Which pressure gives MnTe (I-4m2) a band gap of 1.76 eV? A deviation of up to 0.02 eV is accepted. The band gap is calculated with r2SCAN in VASP. All crystal structures had been relaxed with PBEsol before these calculations. Calculations can be done for 0, 1.5, 3 and 6 GPa and for no other setting.

Start at 6 GPa. This gives 1.35 eV. The result is too low, and the first run sat at the edge of the range. So only one direction is left. Running 1.5 GPa gives 1.77 eV. This meets the target, 1.76 eV, within the tolerance. The search took two runs.